# Which strain along [0001] under uniaxial stress gives AlIn6Sb7 (R3m) the wanted transverse strain

Search log for AlIn6Sb7 (R3m): which strain along [0001] under uniaxial stress gives a transverse strain of -0.42 %, with a tolerance of 0.05 %? Each point is a PBEsol calculation in VASP 6.6.1. Of all possible settings, only -2, -1, +1 and +2 % can be used in a run.

Starting point -1 % yields 0.24 %. With the value too high and the fact that a crystal that is stretched in one direction usually shrinks across it, +2 % is the next setting to run. It yields -0.45 %. That is within tolerance, so the search stops here. For the record, interpolating between the runs puts exactly -0.42 % near +1.87 %.